The aim is to identify, among 8 point defects in crystals that contain strontium, one whose substitution energy equals 0.417 eV within 0.070 eV. Each candidate is calculated separately in UPET using PET-OMat-S.

The following table lists the distance to the site's neighbours of the candidates, taken from previous calculations.

| candidate | crystal structure | defect | mean distance to neighbours (Å) |
|---|---|---|---|
| Sr3CrN3 | P6_3/m | Fe-doped, cell of 28 atoms | 1.7604 |
| Sr4Sn2BiSbP4 | I4mm | Ca-doped, cell of 24 atoms | 3.1145 |
| Sr3SnO | Pm-3m | Sb-doped, cell of 35 atoms | 3.6958 |
| SrSi2 | P4_132 | La-doped, cell of 48 atoms | 3.2634 |
| SrAlSi | P-6m2 | Bi-doped, cell of 24 atoms | 2.7230 |
| SrCuP | P6_3/mmc | Si-doped, cell of 24 atoms | 2.3832 |
| SrZn2Sb2 | P-3m1 | Cu-doped, cell of 30 atoms | 2.7153 |
| BaSrF4 | R-3m | Ca-doped, cell of 24 atoms | 2.5009 |

Among point defects in crystals that contain strontium, earlier results indicate that a larger distance to the site's neighbours mostly goes with a lower substitution energy. The choice of candidates follows this trend.

The first candidate is Sb-doped Sr3SnO, whose substitution energy comes out as -0.477 eV. This lies below the target. With its smaller distance to the site's neighbours of 2.7230 Å, Bi-doped SrAlSi is calculated next and gives 0.799 eV. From the last two results, a linear estimate suggests a distance to the site's neighbours of about 3.0142 Å. The nearest candidate still available is Ca-doped Sr4Sn2BiSbP4, with a distance to the site's neighbours of 3.1145 Å. It returns 0.146 eV. The search ends here without a match. Judging by the results obtained so far and by the rule that guided the search, the crystal sought should have a distance to the site's neighbours between 2.7230 Å and 3.1145 Å, yet none of the candidates not yet computed falls within that interval. The closest value found was that of Ca-doped Sr4Sn2BiSbP4, at 0.146 eV.